**Looking through crystals that contain lead for the minimum direct gap we are after**

The goal is a minimum direct gap of 0.469 eV, within 0.100 eV. The candidates are 13 crystals that contain lead. We compute them one by one using rSCAN in VASP 6.6.1. Here is the mean nearest-neighbour distance of each candidate. We know these from earlier calculations.

| candidate | structure | mean nearest-neighbour distance (Å) |
|---|---|---|
| TaPbNO2 | P4/mmm | 2.1860 |
| BaHf2PbO6 | Amm2 | 2.1652 |
| PbSe | rock salt | 3.0822 |
| Ba4PbO5 | I4/m | 2.6908 |
| Pb2TeS | P4/mmm | 3.1376 |
| Pb4Se3S | Pm-3m | 3.0581 |
| PbSe2 | Pbcn | 2.6200 |
| Pb2SeS | C2/m | 3.0056 |
| PbTe | P6_3/mmc | 3.1791 |
| CaPbS2 | R-3m | 2.8886 |
| CaTi2PbO6 | P4/mmm | 2.0937 |
| TiSnPb2O6 | P4/mmm | 2.1313 |
| CdPbS2 | P3m1 | 2.6154 |

Here is a rule of thumb for crystals that contain lead. When the mean nearest-neighbour distance is larger, the minimum direct gap is mostly smaller. Earlier results support this, and we use it to choose. Take Pb2SeS first. It gives 0.644 eV. Too high. We move to Pb4Se3S, whose mean nearest-neighbour distance is larger at 3.0581 Å. That gives 0.476 eV. That is close enough to the target. This crystal is the one, and it took two runs to find.